Adjusting biaxial strain in the (0001) plane to reach a target density in Y3AlO6 (R3)

For Y3AlO6 (R3), the biaxial strain in the (0001) plane is varied until the density comes to 5.07 g/cm³ within 0.01 g/cm³, with each run calculated by CHGNet 0.3.0 in the chgnet package. We can run the calculations at -1.6, -0.8, 0, +0.8 and +1.6 %, and at no other settings.

At 0 %, the first result is 5.01 g/cm³. The value so far is too low. Because stretching a crystal usually lowers its density, the next run uses −0.8 %, which gives 5.05 g/cm³. Since the value moved the right way but fell short, −1.6 % is tried next, with a result of 5.08 g/cm³. That is close enough to 5.07 g/cm³, and the search stops after three runs. An interpolation between the runs gives about −1.333 % for exactly 5.07 g/cm³.